## Matching a wanted elastic constant C13 within crystals of space group P321

The task is to find, among 10 crystals of space group P321, a crystal whose elastic constant C13 is 50.97 GPa within 5.00 GPa. Calculations with MACE-MPA-0 in MACE treat one candidate after another. The table lists the mean nearest-neighbour distance of every candidate, taken from earlier calculations.

```
candidate       mean nearest-neighbour distance (Å)
Ta5NbFe2S12                                   2.371
NbMoN2                                        2.038
TiNbN2                                        2.046
Ta5V5N12                                      2.048
Ta5W5N12                                      2.083
Ta5Cr5N12                                     2.050
Ta5Nb5N12                                     2.136
Ba3Zn3As2TeO14                                1.937
Ta5NbV2S12                                    2.434
NbVN2                                         2.002
```

The choice of candidate follows a pattern seen earlier for crystals of space group P321. Where the mean nearest-neighbour distance is larger, the elastic constant C13 is mostly lower. The first candidate is Ta5V5N12, with an elastic constant C13 of 115.39 GPa. Too high. The next candidate should have a larger mean nearest-neighbour distance, so we take Ta5Nb5N12 (2.136 Å). Its result is 161.43 GPa. For Ta5Nb5N12 the value went the wrong way, although the rule of thumb suggested otherwise. The mean nearest-neighbour distance alone does not decide the outcome. Since the value exceeds the target, Ta5NbFe2S12 follows, with a larger mean nearest-neighbour distance of 2.371 Å. It yields 51.58 GPa. This result lies within the tolerance, which identifies the crystal being searched for.